Calculations with PET-OMAD-S (UPET) were run on one candidate after the other to find which of 11 crystals with the wurtzite structure has a shear modulus of 33.8 GPa, with a tolerance of 4.0 GPa. For reference, the table below lists the mean nearest-neighbour distance of all candidates, taken from earlier calculations.

<table>
<tr><th>candidate</th><th>mean nearest-neighbour distance (Å)</th></tr>
<tr><td>AlN</td><td>1.89</td></tr>
<tr><td>GaP</td><td>2.35</td></tr>
<tr><td>CdS</td><td>2.52</td></tr>
<tr><td>HgS</td><td>2.54</td></tr>
<tr><td>GaN</td><td>1.95</td></tr>
<tr><td>SiGe</td><td>2.39</td></tr>
<tr><td>SnC</td><td>2.18</td></tr>
<tr><td>BeO</td><td>1.64</td></tr>
<tr><td>AlAs</td><td>2.46</td></tr>
<tr><td>ZnS</td><td>2.32</td></tr>
<tr><td>InSb</td><td>2.82</td></tr>
</table>

In earlier results for crystals with the wurtzite structure, a larger mean nearest-neighbour distance usually came with a lower shear modulus. Candidates were selected with this in mind. The first candidate is CdS, with a calculated shear modulus of 16.6 GPa. Since the value is below the target, the next choice is SiGe, whose mean nearest-neighbour distance is smaller at 2.39 Å. The result is 47.1 GPa. A straight line through the last two results puts the target at a mean nearest-neighbour distance of about 2.45 Å. Of the remaining candidates, AlAs comes nearest (2.46 Å) and gives 35.3 GPa. The search thus ends with this crystal, which meets the target within the tolerance.